The search covers 10 bismuth vacancies and looks for a defect formation energy of 5.8 eV, allowing 0.2 eV. Candidates are calculated singly with SevenNet-l3i5, using SevenNet 0.13.0. Each candidate's outward shift of the neighbours has been calculated before, and the table below summarizes these results.

| candidate | crystal structure | defect | mean outward shift of neighbours (Å) |
|---|---|---|---|
| Bi13O20 | I23 | Bi vacancy (4-fold site), cell of 32 atoms | 0.82 |
| CsBi2 | cubic Laves | Bi vacancy, cell of 23 atoms | 0.11 |
| Ga2InBi3 | P3m1 | Bi vacancy (next to 1 Ga and 3 In), cell of 23 atoms | −0.19 |
| TaBiSN2 | P-6m2 | Bi vacancy, cell of 29 atoms | 0.10 |
| Bi2SeO2 | I4/mmm | Bi vacancy, cell of 24 atoms | 0.17 |
| GeBi2O5 | Cmc2_1 | Bi vacancy, cell of 31 atoms | 0.39 |
| Mg2BiO4 | spinel | Bi vacancy, cell of 27 atoms | 0.20 |
| Bi | R-3m | Bi vacancy, cell of 31 atoms | −0.22 |
| LuScBiSb | R3m | Bi vacancy, cell of 27 atoms | 0.24 |
| Ti4Bi2O11 | C2/m | Bi vacancy, cell of 33 atoms | 0.25 |

The choice is guided by earlier results for bismuth vacancies, where the defect formation energy is mostly higher when the outward shift of the neighbours is larger.

The search starts with the Bi vacancy in Bi2SeO2, and the calculation gives 3.6 eV.

The result falls short of the target, so the search moves to the Bi vacancy in GeBi2O5, whose outward shift of the neighbours of 0.39 Å is larger. It gives 6.5 eV.

A straight line through the last two results puts the target at an outward shift of the neighbours of about 0.34 Å. Of the remaining candidates, the Bi vacancy in Ti4Bi2O11 comes closest with 0.25 Å, and it gives 5.8 eV.

This crystal is therefore the one the search was looking for, and the search ends after three runs.